# The formation energy of crystals of space group P-62m that contain silicon and the search for a wanted value

The aim of this search is to find which of 11 crystals of space group P-62m that contain silicon has a formation energy of -0.6040 eV/atom, within 0.0200 eV/atom. The formation energy is calculated with MACE-MPA-0 in MACE 0.3.16 for one candidate at a time.

Earlier calculations give the mean nearest-neighbour distance for each candidate, as shown in the following table.

```
candidate   mean nearest-neighbour distance (Å)
Pt6SiGe2                                   2.50
ZrWSi                                      2.63
Co2Si                                      2.28
Ti3Ni3Si2B                                 2.37
ZrMoSi                                     2.64
Y10Si3Ge3                                  2.95
Ti6Si2B                                    2.50
Ni6Si2B                                    2.23
Pd6SiGe2                                   2.52
Ru2Si                                      2.38
Zr3VRu3Si2                                 2.61
```

Earlier results suggest a useful rule for crystals of space group P-62m that contain silicon: where the mean nearest-neighbour distance is larger, the formation energy is mostly lower. The search followed this rule in choosing candidates. As a starting point, Zr3VRu3Si2 is calculated, giving a formation energy of -0.7312 eV/atom. This is too low, so a crystal with a smaller mean nearest-neighbour distance is tried next: Pt6SiGe2, whose mean nearest-neighbour distance is 2.50 Å. It gives -0.4525 eV/atom. A linear estimate from the two most recent results places the target near a mean nearest-neighbour distance of 2.56 Å. Among the crystals left, Pd6SiGe2, with 2.52 Å, is closest and yields -0.6136 eV/atom. With this result the search is complete: this crystal is the one that was looked for, and it took three runs to find it.